The biaxial strain in the (0001) plane that gives GaInP2 (P3m1) a chosen band gap

The task is to find a biaxial strain in the (0001) plane for GaInP2 (P3m1). At that biaxial strain in the (0001) plane, the band gap should be 0.93 eV, within 0.01 eV. Calculations with r2SCAN+D3(BJ) in GPAW answer this. These calculations used fixed structures. They had been relaxed earlier with PBEsol. The settings at which a calculation may be performed are restricted to -1.6, -0.8, 0, +0.8 and +1.6 %.

A first calculation at −1.6 % gives 1.22 eV.

The first value was too high. It came from a setting at the end of the range. Every other setting lies on the same side. We try −0.8 % and get 1.16 eV.

A linear estimate from the last two runs points to about +2.27 %. The run at +1.6 % is the nearest possible. Its value is 0.93 eV.

This result is within the tolerance. In total the search used three runs.